Which of 13 films with (100) faces that contain sulfur has a work function of 5.2 eV, within 0.1 eV? We calculate the work function one candidate at a time with PBE in GPAW.

Here is the mean nearest-neighbour distance of each candidate, as found in earlier calculations.

| candidate | crystal structure | film | mean nearest-neighbour distance (Å) |
|---|---|---|---|
| Pb6SeS5(100) | C2/m | 6.4 Å | 2.912 |
| CeAsS(100) | P4/nmm | 3.9 Å | 2.654 |
| W2SO3(100) | – | 10 Å, S at the surface | 2.007 |
| Pb2SeS(100) | Pmmn | 6.5 Å | 2.916 |
| V2SO3(100) | – | 9 Å, S at the surface | 1.923 |
| Ga3SbS4(100) | I4/mmm | 5.5 Å | 2.523 |
| CuS2(100) | Pnnm | 9.4 Å | 2.154 |
| VS(100) | Pnma | 8.8 Å | 2.319 |
| Rb2PtS2(100) | Immm | 3.7 Å | 2.626 |
| Ti4CS(100) | I-4m2 | 8.9 Å | 2.135 |
| CoSbS(100) | Pmn2_1 | 9.1 Å | 2.268 |
| Mn2HgS3(100) | Imm2 | 6.1 Å | 2.389 |
| CuSeS(100) | Pca2_1 | 6.0 Å | 2.289 |

In earlier results for films with (100) faces that contain sulfur, mean nearest-neighbour distance and work function mostly move in opposite directions: a larger mean nearest-neighbour distance tends to mean a smaller work function. The first candidate is Mn2HgS3(100), with a work function of 4.7 eV. Too low. We move to CuS2(100), whose mean nearest-neighbour distance is smaller at 2.154 Å, and get 5.2 eV. This crystal is the one we were looking for, and the search stops here.